# Setting the mean nearest-neighbour distance of ZrHfGe2O8 (Pmm2) by adjusting the pressure

Target: a mean nearest-neighbour distance of 1.950 Å for ZrHfGe2O8 (Pmm2), within 0.001 Å. The pressure is varied in PBE+D3(BJ) runs with VASP 6.6.1. We can run at 0, 2, 4 and 8 GPa only.

A first run at 4 GPa yields 1.946 Å.

Because pressure usually brings the atoms closer together, a value that is too low points to 0 GPa as the next setting. It gives 1.950 Å.

This meets the target of 1.950 Å within tolerance, and no further runs are needed.